Share of In replaced by Al required for a given lattice parameter b in In4SbAsP2 (Pm)

For In4SbAsP2 (Pm), the share of In replaced by Al is varied until the lattice parameter b comes to 4.0603 Å within 0.0100 Å. Method: PET-OMAD-S, program: UPET. Only the settings 0, 25, 62.5, 87.5 and 100 % are available for calculation.

Starting at 25 %, a value of 4.2316 Å is found. Above target. To learn the direction, 0 % is tried next: 4.2978 Å.

The last two runs, joined by a straight line, put the target near 90 %. At 87.5 %, the nearest available setting, 4.0538 Å is obtained. This falls within the tolerance, so no further settings were tried.